In this exercise we search among 16 crystals that contain phosphorus for one whose Debye temperature is 549 K within 10 K. Each candidate is calculated in turn with MACE-MPA-0 in MACE 0.3.16.

We begin with the mean atomic mass, already known for each candidate and collected in the table.

| candidate | structure | mean atomic mass (u) |
|---|---|---|
| BaCo2AsPO8 | R3 | 37.62 |
| Ga6Sb2AsP3 | Pm | 69.14 |
| AlP | rock salt | 28.98 |
| Ga2In2SbP3 | Cmm2 | 72.97 |
| Al3In2As2P3 | Cm | 55.34 |
| LiZnP | half-Heusler | 34.43 |
| Al4As3P | Pmm2 | 45.46 |
| MgGePN | P3m1 | 35.48 |
| Ag6AsPO6 | R3 | 60.65 |
| LiPTeO6 | Imma | 29.06 |
| WPO5 | P4/nmm | 42.12 |
| LiCdPO4 | I-4 | 30.62 |
| Pt4SbP7 | R3 | 93.24 |
| Al2Ga5As5P2 | R3m | 59.94 |
| Al5As4P | R3m | 46.56 |
| In3AsPN | Cm | 77.39 |

Earlier results for crystals that contain phosphorus show that mean atomic mass and Debye temperature mostly move in opposite directions, so that a higher mean atomic mass tends to go with a smaller value of Debye temperature. We use this to guide the choice among the candidates.

First we calculate Pt4SbP7 and obtain a Debye temperature of 407 K.

That falls short, so we pick a candidate with a lower mean atomic mass, namely Ga6Sb2AsP3 (69.14 u), which yields 303 K.

This time the rule of thumb fails: Ga6Sb2AsP3 lies further from the target than before, so the mean atomic mass cannot be all that counts. The search continues. Since the result is too low, we choose AlP, whose mean atomic mass of 28.98 u is lower. The calculation gives 545 K.

This is the crystal we were looking for, and it took three runs to find it.